Among 9 crystals of space group Pmm2, find one with an effective hole mass of 1.11 mₑ to within 0.04 mₑ. Each candidate needs its own PBEsol calculation in VASP. The table shows the band gap for every candidate, taken from earlier calculations.

<table>
<tr><th>candidate</th><th>band gap (eV)</th></tr>
<tr><td>Be2Cd4Te5Se</td><td>0.9</td></tr>
<tr><td>ScAl2InSb4</td><td>0.7</td></tr>
<tr><td>Mg2Cd2Te3S</td><td>1.1</td></tr>
<tr><td>MgHgTeSe</td><td>0.4</td></tr>
<tr><td>Zr4SO7</td><td>1.7</td></tr>
<tr><td>MgZn5Se6</td><td>1.4</td></tr>
<tr><td>ZnCdSeS</td><td>0.9</td></tr>
<tr><td>Hf3Si2Ge2SnO16</td><td>1.7</td></tr>
<tr><td>BaTiSO2</td><td>1.4</td></tr>
</table>

Earlier work on crystals of space group Pmm2 helps here. In those crystals, the effective hole mass mostly rises as the band gap rises. So we pick candidates accordingly. First up is Mg2Cd2Te3S, with a result of 0.54 mₑ. Too low. The next candidate should have a larger band gap. We take Zr4SO7 (1.7 eV), which gives 1.14 mₑ. That is the crystal we wanted. It took two runs.